Searching crystals of three elements for a given band gap

We seek, among 9 crystals of three elements, one with a band gap of 1.5 eV (tolerance 0.1 eV). Candidates are calculated one by one with rSCAN in GPAW. Before these calculations, the structures were relaxed with PBE. Each candidate's mean atomic mass is already available and is listed here.

\begin{tabular}{lrr}
\hline
candidate & structure & mean atomic mass (u) \\
\hline
B4SbP3 & P-43m & 32.24 \\
Y4Bi3Sb & Pm-3m & 138.04 \\
CdSO4 & Cmcm & 34.74 \\
W3MoB8 & P3m1 & 61.16 \\
Ni5CuSe6 & R-3 & 69.24 \\
LiBeP & P4/nmm & 15.64 \\
AlAgS2 & I-42d & 49.74 \\
In2AsP & P-4m2 & 83.88 \\
MgCdS2 & P3m1 & 50.21 \\
\hline
\end{tabular}

For crystals of three elements, earlier results show the band gap is mostly smaller where the mean atomic mass is higher. That points the way.

We begin with Ni5CuSe6, which gives 0.0 eV.

Too low. We therefore take B4SbP3, whose mean atomic mass is lower (32.24 u), and obtain 1.1 eV.

A straight line through the last two results puts the target at a mean atomic mass of about 18.79 u. Of those left, LiBeP is nearest (15.64 u) and gives 1.5 eV.

The result agrees with the target of 1.5 eV within the tolerance, so this is the crystal sought.